Selecting from films with (110) faces that contain nitrogen by electron affinity

We look for a crystal among 10 films with (110) faces that contain nitrogen with an electron affinity of 5.2 eV, to within 0.1 eV. Each candidate is calculated separately, using PBE in GPAW. We did not relax the structures with the same method: that step was done with PBEsol. We start from the band gap of the candidates, taken from earlier calculations and collected in the table below.

| candidate | crystal structure | film | band gap (eV) |
|---|---|---|---|
| BC2N(110) | P222_1 | 12.8 Å | 0.35 |
| InAlN2(110) | I-42d | 8.3 Å | 0.95 |
| Si4SbN3O2(110) | – | 9 Å, Sb at the surface | 0.68 |
| InN(110) | zinc blende | 7.1 Å | 0.65 |
| MgSiN2(110) | – | 10 Å, Mg at the surface | 2.66 |
| Li4PC2N3(110) | Amm2 | 6.0 Å | 2.97 |
| LiZnN(110) | half-Heusler | 10.3 Å | 0.63 |
| BN(110) | – | 8 Å, B at the surface | 2.40 |
| GaAlN2(110) | – | 10 Å, Al at the surface | 0.80 |
| B3P2N(110) | – | 10 Å, N at the surface | 0.70 |

To choose the next candidate, the workflow relies on earlier results for films with (110) faces that contain nitrogen: in these, a larger band gap mostly comes with a smaller electron affinity.

For the first candidate, BN(110), the calculation gives 4.0 eV. Since the value is too low, we pick GaAlN2(110), whose band gap is smaller at 0.80 eV. The calculation gives 3.6 eV. Against the rule of thumb, GaAlN2(110) takes us further from the target. Clearly other factors matter besides the band gap, so the search continues. Since the value is too low, we pick BC2N(110), whose band gap is smaller at 0.35 eV. The calculation gives 5.2 eV. This is the crystal the search was looking for.